The task is to find which of 14 crystals of space group Cmm2 has a formation energy of -1.0471 eV/atom, within 0.1000 eV/atom. The formation energy is calculated for one candidate at a time with PBEsol in the unnamed code.

The table below lists the mean nearest-neighbour distance of every candidate, as known from earlier calculations.

```
candidate     mean nearest-neighbour distance (Å)
W2Se3O3                                     2.025
W2S3O3                                      1.973
MgCd3Se2S2                                  2.515
Nb2VMoO8                                    1.967
Nb2VWO8                                     1.965
Zn2Hg3Pb3Se8                                2.590
W2Te3O3                                     2.112
MnW                                         2.482
MnCu3Se2S2                                  2.235
TaNb2VO8                                    1.996
Hf2SiSnO8                                   1.916
HfTiSiGe                                    2.612
TiTaW2                                      2.715
TaV2WO8                                     1.937
```

For crystals of space group Cmm2, earlier results suggest that the formation energy is mostly higher when the mean nearest-neighbour distance is larger. The choice of candidates follows this trend.

Our first calculation, for TiTaW2, gives a formation energy of -0.0042 eV/atom. The result is above the target. We move to a crystal with a smaller mean nearest-neighbour distance, MnW at 2.482 Å, and obtain 0.1436 eV/atom. With MnW, the value moved away from the target instead of toward it. The mean nearest-neighbour distance alone does not decide the outcome, and we continue. Since the value is too high, we pick W2Te3O3, whose mean nearest-neighbour distance is smaller at 2.112 Å. The calculation gives -0.7825 eV/atom. Fitting a straight line to the last two results places the target at a mean nearest-neighbour distance of about 2.006 Å. TaNb2VO8, at 1.996 Å, is the closest of those left, and its result is -2.6151 eV/atom. A straight line through the last two results puts the target at a mean nearest-neighbour distance of about 2.095 Å. Of the candidates left, W2Se3O3 comes nearest (2.025 Å), and it gives -0.9530 eV/atom. Its result is within the tolerance, so the search stops here with this crystal as the answer.